The density of TiNbGe2 (Cmmm) as a function of pressure: locating the target

The question for TiNbGe2 (Cmmm) is at which pressure its density reaches 7.272 g/cm³, within 0.030 g/cm³. We are answering it with PBE calculations in VASP. Only 0, 2.5, 5, 7.5 and 10 GPa are open to us as settings for the runs.

The first run, at 10 GPa, gives 7.634 g/cm³. So far the result is too high. Since pressure raises the density, we moved to 5 GPa next, and that gave 7.397 g/cm³. A linear estimate from the last two runs points to about 2.4 GPa. The nearest available setting is 2.5 GPa, and it gives 7.270 g/cm³. That is within the tolerance, so the search ends here after three runs.